### Selecting among crystals of two elements a crystal with a chosen Debye temperature

Our question is which of 10 crystals of two elements has a Debye temperature equal to 315.5 K, within a tolerance of 20.0 K. We answer it by calculating one candidate at a time, with PBEsol in VASP.

The following table gives the mean nearest-neighbour distance for every candidate. These values were obtained in earlier calculations.

| candidate | mean nearest-neighbour distance (Å) |
|---|---|
| SO3 (R-3c) | 1.6787 |
| LaCu (CsCl type) | 3.1088 |
| Ca2Ge (antifluorite) | 3.0820 |
| RuMo (WC type) | 2.7105 |
| HfTa (Cmmm) | 2.9118 |
| AlCu (WC type) | 2.5689 |
| IrRu3 (Cu3Au type) | 2.6745 |
| AlCl3 (R-3c) | 2.3340 |
| LiPt2 (cubic Laves) | 2.7466 |
| TiO2 (Pbcn) | 1.8711 |

For crystals of two elements, earlier results suggest a simple rule: where the mean nearest-neighbour distance is larger, the Debye temperature is mostly lower. We let this rule guide the search.

We begin with HfTa. Its Debye temperature comes out as 193.8 K. Because this is too low, the next run is for RuMo, a crystal with a smaller mean nearest-neighbour distance (2.7105 Å). It yields 463.1 K. Assuming a straight line through the two most recent points, the target should correspond to a mean nearest-neighbour distance of about 2.8208 Å. We therefore calculate LiPt2, whose mean nearest-neighbour distance of 2.7466 Å is closest, and obtain 320.0 K. With this result we have found the crystal we were looking for, and no further candidates need to be examined.